For Rb3Na2Br5 (I4/mmm), the pressure is sought at which the lattice parameter c equals 31.18 Å, with a tolerance of 0.20 Å. The values are obtained from calculations with SevenNet-l3i5 in SevenNet 0.13.0. For this purpose, computations are limited to the values 0, 2, 4, 6 and 8 GPa.

An initial calculation at 0 GPa yields 33.11 Å. The result so far is too high. The relation that pressure usually shortens the lattice parameters determines the side on which the search continues, and the calculation at 2 GPa yields 31.88 Å. A straight line through the last two runs reaches the target at about 3.1 GPa. The nearest available setting is 4 GPa, which gives 31.11 Å. This agrees with the target within the tolerance, so no further calculation is required.

The table that follows lists each run in the order in which it was made.

| pressure (GPa) | c (Å) |
|---|---|
| 0 | 33.11 |
| 2 | 31.88 |
| 4 | 31.11 |